This search looks for the biaxial strain in the (0001) plane at which the effective hole mass of W4TeSe7 (P3m1) comes to 0.98 mₑ, within 0.03 mₑ. Each run uses PBE+D3(BJ) in GPAW. Only the values -1.5, 0, +1.5 and +3 % can be sampled in the calculations.

The starting point is 0 %. It gives 1.18 mₑ. The result is above the target. A single run cannot show the direction, so the next run is at −1.5 %. It gives 1.55 mₑ. From a straight line through the last two points, the target lies at about +0.8 %. The run at +1.5 % gives 0.99 mₑ. This result lies close enough to the target of 0.98 mₑ. The search stops after three runs.